Consider 11 crystals of the CsCl type that contain iodine. Using PBE in VASP, we calculate the density candidate by candidate until one reaches 6.7 g/cm³ within 0.1 g/cm³. The table below gives the mean atomic mass of each candidate, which is known in advance.

<table>
<tr><th>candidate</th><th>mean atomic mass (u)</th></tr>
<tr><td>AsI</td><td>100.9</td></tr>
<tr><td>TlI</td><td>165.6</td></tr>
<tr><td>SbI</td><td>124.3</td></tr>
<tr><td>BeI</td><td>68.0</td></tr>
<tr><td>WI</td><td>155.4</td></tr>
<tr><td>GeI</td><td>99.8</td></tr>
<tr><td>MnI</td><td>90.9</td></tr>
<tr><td>CdI</td><td>119.7</td></tr>
<tr><td>CsI</td><td>129.9</td></tr>
<tr><td>VI</td><td>88.9</td></tr>
<tr><td>CuI</td><td>95.2</td></tr>
</table>

Earlier results for crystals of the CsCl type that contain iodine show that those with a higher mean atomic mass mostly have a higher density, and we use this to guide the choice among the candidates.

We start with GeI, for which the calculation gives 6.1 g/cm³. This is too low, so we turn to a crystal with a higher mean atomic mass: AsI, whose mean atomic mass is 100.9 u. It gives 6.5 g/cm³. The value lies below the target, so the next candidate should have a higher mean atomic mass. We take CdI, with 119.7 u, and obtain 6.3 g/cm³. With CdI the value moved the wrong way, which shows that the mean atomic mass is not the only thing that matters. We carry on. Since the result is too low, we choose SbI, whose mean atomic mass of 124.3 u is higher. The calculation gives 6.8 g/cm³. This is the crystal we were looking for, and it took four runs to find it.